Using VASP with PBEsol, we locate the share of In replaced by Al at which InAgSe2 (I-42d) reaches a volume per atom of 24.937 Å³ to within 0.200 Å³. The available settings are limited to 0, 25, 50, 75 and 100 %.

The first run, at 100 %, gives 24.077 Å³. The result at the extreme setting lies below the target, which leaves settings on a single side. Of these, 75 % is the next to run, and it returns 24.845 Å³. The search therefore ends after two runs, since the result falls within the tolerance.